Using optB88-vdW in VASP 6.6.1, we go through 10 crystals that contain molybdenum one at a time, looking for a band gap of 0.880 eV within 0.060 eV. The crystal structures had been relaxed beforehand, using rVV10.

The table below gives the mean atomic mass of each candidate, which is known beforehand.

```
candidate          mean atomic mass (u)
MoO3 (Pnma)                        36.0
WMo3Te6Se2 (P3m1)                 116.3
WMoO6 (P2_1/m)                     47.0
MoO3 (P2_1/c)                      36.0
WMoSe4 (P-3m1)                     99.3
WMo3S8 (P-6m2)                     60.7
WMoTe4 (Pmmn)                     131.7
MoO3 (P2_1/m)                      36.0
WMo3Te3Se5 (P3m1)                 104.1
VMoCl6 (P-31m)                     44.9
```

The choice is guided by earlier results for crystals that contain molybdenum, in which those with a higher mean atomic mass mostly have a smaller band gap.

First up is WMo3Te6Se2, with a band gap of 0.249 eV. The value is too low. Going to a lower mean atomic mass, the next candidate is WMoSe4 at 99.3 u, giving 0.840 eV. This crystal meets the target, and we stop after two runs.